A target minimum direct gap of 1.308 eV for SnPbO2 (R3m), within 0.009 eV, is approached by varying the biaxial strain in the (0001) plane, with each run computed using PBE in VASP 6.6.1. The accessible settings were limited to -3, -1.5, 0, +1.5 and +3 %, and no intermediate values were considered.

An initial run at -1.5 % yields 1.285 eV. Since the value is too low and its dependence on the setting is not yet known, a run at +1.5 % is added, giving 1.367 eV. Linear estimation based on the last two runs gives a setting of about -0.7 %. The run at 0 %, the closest available, results in 1.330 eV. No setting meets the tolerance. The neighbouring settings -1.5 % and 0 % give results either side of the target of 1.308 eV, but neither lies close enough. The nearer is 0 %, with 1.330 eV, and a straight line between the two results reaches 1.308 eV at about -0.7 %.

A complete list of the runs, in order of execution, is provided in the following table.

```
strain (%)  minimum direct gap (eV)
-1.5                          1.285
1.5                           1.367
0                             1.330
```